**The lattice parameter a of YPtSb (half-Heusler) as a function of pressure**

This section follows a search for the pressure at which the lattice parameter a of YPtSb (half-Heusler) equals 6.4924 Å within 0.0020 Å, using PBEsol in VASP 6.6.1. It is worth keeping in mind that the runs are limited to a fixed set of settings, namely 0, 0.5, 1, 1.5 and 2 GPa.

The first run, at 1 GPa, gives 6.5097 Å. Our current result is too high. We know from physics that pressure usually shortens the lattice parameters. This points to 1.5 GPa as the next setting, and the calculation gives 6.5004 Å.

Drawing a straight line through the last two results, we expect the target near 1.93 GPa. We run the closest available setting, 2 GPa, and obtain 6.4913 Å. With this value inside the tolerance, the search is complete after three runs.